**Crystals of space group P3m1 with a given density**

Which of 10 crystals of space group P3m1 has a density of 3.542 g/cm³, within 0.100 g/cm³? The density is calculated with LDA in GPAW, one candidate at a time. The mean atomic mass is already known for each candidate:

<table>
<tr><th>candidate</th><th>mean atomic mass (u)</th></tr>
<tr><td>Ge5C</td><td>62.5</td></tr>
<tr><td>Zr2Te2SeS</td><td>91.4</td></tr>
<tr><td>Al2GaSb2P</td><td>66.4</td></tr>
<tr><td>Sn5C</td><td>100.9</td></tr>
<tr><td>Hg8SeS7</td><td>119.3</td></tr>
<tr><td>Si5C</td><td>25.4</td></tr>
<tr><td>MgZn2S3</td><td>41.9</td></tr>
<tr><td>Al2BP3</td><td>26.3</td></tr>
<tr><td>Si3C</td><td>24.1</td></tr>
<tr><td>Zn3BeTe4</td><td>89.4</td></tr>
</table>

Among crystals of space group P3m1, a higher mean atomic mass has mostly gone with a higher density in earlier results. The choice of the next candidate relies on this, within crystals of space group P3m1 only.

Sn5C comes first and gives 6.175 g/cm³.

The next candidate, MgZn2S3, has a lower mean atomic mass of 41.9 u and gives 3.560 g/cm³.

MgZn2S3 meets the target with 3.560 g/cm³, after two runs.